Worked example: choosing from crystals that contain zinc by formation energy

Among 15 crystals that contain zinc, which one has a formation energy equal to -0.83 eV/atom, to within 0.05 eV/atom? We answer this by calculating the formation energy of candidates in turn, using r2SCAN in VASP. The following table lists the mean nearest-neighbour distance of the candidates, as found in earlier calculations.

```
candidate	structure	mean nearest-neighbour distance (Å)
Mg3Zn2CdSe6	P3m1	2.519
MgZnSi2O6	C2/c	1.695
Zn4CuO5	I-4m2	1.968
Cu2ZnSnS4	I-42m	2.320
Zn2PBr	R-3m	2.577
ZnRu2Ge	P4/mmm	2.576
Zn4Hg2SeS5	P3m1	2.389
ZnTeO4	P2/c	1.916
ZrNbZn2	Amm2	2.639
Zn5CuO6	P3m1	1.968
Zn2SeS	R-3m	2.578
Zn4TeSe2S	Cm	2.420
Zn3Te2Se	P3m1	2.548
Zn3HgS4	P3m1	2.355
SrCa3Zn2N4	Amm2	2.070
```

Among crystals that contain zinc, a larger mean nearest-neighbour distance has mostly gone with a higher formation energy in earlier results, and this guides which candidate to try.

Starting with Zn4Hg2SeS5, the calculation gives -0.67 eV/atom.

That is too high, so we turn to a crystal with a smaller mean nearest-neighbour distance: Cu2ZnSnS4, whose mean nearest-neighbour distance is 2.320 Å. It gives -0.58 eV/atom.

The result for Cu2ZnSnS4 moved away from the target, against the rule of thumb, so the mean nearest-neighbour distance is not all that counts. The search goes on. To bring the value down, we move to SrCa3Zn2N4, whose mean nearest-neighbour distance of 2.070 Å is smaller. Its result is -0.83 eV/atom.

So this is the crystal we were seeking, and no further candidates need be examined.